The task is set for AlGa5As2P4 (Cm). At which biaxial strain in the (100) plane does its band gap come to 1.618 eV, within 0.030 eV? Calculations with r2SCAN in GPAW 26.7.0 are used to answer this. For the structures, an earlier relaxation with PBEsol was used. Only the settings -4.5, -3, -1.5 and 0 % are available for runs.

The starting point is -4.5 %. There, 1.233 eV is found. Too low a value was returned by the first run. That run had been made at an extreme setting. For this reason the remaining candidates all lie on one side, and -1.5 % is taken next. The result is 1.600 eV. This is within the tolerance, and the search ends.